This memo tracks a search: for Ti8CN7 (Cmmm), what biaxial strain in the (001) plane brings the density to 5.240 g/cm³ within 0.010 g/cm³? Each run uses r2SCAN in VASP 6.6.1. The settings available for runs are 0, +1, +2 and +3 %, and only those.

We start at 0 % and get 5.330 g/cm³. So far the result is too high. We know that stretching a crystal usually lowers its density, so that points to +2 % as the next setting. It gives 5.165 g/cm³.

A linear estimate from the last two points puts the target near +1.1 %, so we run the closest setting, +1 %, and get 5.247 g/cm³. The search ends here, since this is within the tolerance. Total: three runs.